For H4CN2O (P-42_1m), the pressure giving an effective electron mass of 2.459 mₑ, within 0.010 mₑ, was sought. The runs used TASK in VASP. All crystals were taken in structures that had already been relaxed with HSE06+D3. Runs were available for 0, 2, 4 and 6 GPa, and only for these.

A first run was made at 2 GPa. It gave 2.678 mₑ.

Since the result was too high and a single run gave no direction, a second run followed at 4 GPa. The result was 2.460 mₑ.

The result lay within the tolerance of the target, so no further runs were made.